### Worked example: the biaxial strain in the (001) plane at which Al2InN3 (Cmc2_1) reaches a given volume per atom

We wish to know the biaxial strain in the (001) plane at which the volume per atom of Al2InN3 (Cmc2_1) comes to 12.305 Å³, give or take 0.040 Å³. Calculations with PBE, carried out in CP2K, will settle the question. Runs are available at -2, -1, 0, +1 and +2 % only, so the answer must be sought among these settings.

At 0 % the calculation gives 12.203 Å³. As the current value is too low and stretching a crystal usually gives it more volume, the search moves to +2 %. This gives 12.550 Å³. The straight line through the last pair of points crosses the target at about +0.6 %, so the next run is at +1 %, the nearest setting. It yields 12.378 Å³. No available setting meets the tolerance. The target, 12.305 Å³, falls between the results at the neighbouring settings 0 % and +1 %, and the nearer of them is +1 %, giving 12.378 Å³. Interpolating linearly between the two, we would reach the target at roughly +0.6 %.

The table that follows lists each run in turn, in the order in which it was made.

| strain (%) | volume per atom (Å³) |
|---|---|
| 0 | 12.203 |
| 2 | 12.550 |
| 1 | 12.378 |